### Adjusting the pressure to set the mean nearest-neighbour distance of TiSnN2 (R-3m)

The search concerned TiSnN2 (R-3m): at which pressure would its mean nearest-neighbour distance be 2.159 Å, within 0.002 Å? It was carried out with PBEsol in Quantum ESPRESSO. Only the settings 0, 5, 10 and 15 GPa were open to calculation.

The value obtained in the first run, at 0 GPa, was 2.208 Å. Because pressure usually brings the atoms closer together, and the value up to this point was too high, 5 GPa was taken as the next setting. It yielded 2.190 Å. By a linear estimate through the last two points, the target lay at about 13.6 GPa. At 15 GPa, the nearest setting that could be used, the result was 2.160 Å. Since the value was within the tolerance, the search concluded, having required three runs in all.